The aim of this search is the strain along [11-20] under uniaxial stress that brings the band gap of ScAlGa2O6 (R3) to 3.79 eV within 0.01 eV. All runs use PBE in Quantum ESPRESSO 7.5. My runs are restricted to -1, -0.5, 0, +0.5 and +1 %.

I started at 0 %, which gives 3.86 eV. The value is above the target, and with a single point I cannot tell which way to move. I tried -0.5 % next and got 3.87 eV. The last step went the wrong way, so I went to +1 % on the other side. It gives 3.79 eV. Since this is within the tolerance, no further runs were needed.